### Finding the pressure at which AlGaCu6 (Pmm2) reaches a target mean nearest-neighbour distance

Here is how I found the pressure at which AlGaCu6 (Pmm2) has a mean nearest-neighbour distance of 2.491 Å, to within 0.003 Å. All runs were done with PBEsol in VASP. Bear in mind that the calculations can be set up at 0, 5, 10 and 15 GPa and at no other settings.

I started at 0 GPa and got 2.561 Å. Since the value was too high and pressure usually brings the atoms closer together, the sensible next step was 10 GPa. It gave 2.513 Å. Drawing a straight line through the last two results puts the target at roughly 14.6 GPa. The closest setting I could use was 15 GPa, and there the result was 2.493 Å. Since this lies within the tolerance, the search was complete after three runs.